It was to be determined at which pressure the volume per atom of SrMgVO4 (I4mm) comes to 11.484 Å³ within 0.050 Å³. Calculations were performed with MACE 0.3.16 at the MACE-MPA-0 level. Runs are available at 0, 5, 10 and 15 GPa only.

The starting point was 0 GPa, for which 12.593 Å³ was found. So far the result is too high. It is known that pressure lowers the volume per atom. Accordingly, 5 GPa is chosen as the next setting, and 12.171 Å³ is obtained.

A straight line through the last two runs reaches the target at about 13.1 GPa. The nearest available setting, 15 GPa, was used next and gave 11.495 Å³. The target of 11.484 Å³ is thus met within the tolerance, and the search is ended after three runs.